Selection of a crystal with a prescribed electron affinity from films with (10-10) faces

This entry documents a search among 10 films with (10-10) faces for an electron affinity of 2.1 eV (tolerance 0.1 eV), evaluating candidates individually with LDA in SIESTA 5.4.2.

The mean nearest-neighbour distance of each candidate is known from earlier calculations and is listed below.

```
candidate        crystal structure                     film  mean nearest-neighbour distance (Å)
K2BrCl(10-10)                 R-3m                    7.6 Å                                 2.94
AlP(10-10)                wurtzite                    6.7 Å                                 2.30
ZnO(10-10)                wurtzite                   11.2 Å                                 1.91
CaMgS2(10-10)                 R-3m                    5.6 Å                                 2.53
Al2S3(10-10)                  R-3c                    5.2 Å                                 2.20
InP(10-10)                wurtzite                   14.6 Å                                 2.51
MgZnSe2(10-10)              P6_3mc                   10.8 Å                                 2.43
Na2LiBi(10-10)                   –   9 Å, Li at the surface                                 2.85
ZnSe(10-10)                      –  10 Å, Se at the surface                                 2.41
Zn3TeSe2(10-10)                  –  10 Å, Te at the surface                                 2.46
```

Among films with (10-10) faces, a larger mean nearest-neighbour distance has mostly gone with a smaller electron affinity in earlier results, and the search uses this as a guide.

1. The first candidate is AlP(10-10), with an electron affinity of 4.0 eV.
2. The value is above the target. Next comes a crystal with a larger mean nearest-neighbour distance: K2BrCl(10-10), at 2.94 Å. Its result is 2.1 eV.

This value lies within the tolerance, which identifies the crystal sought. The search stops after two runs.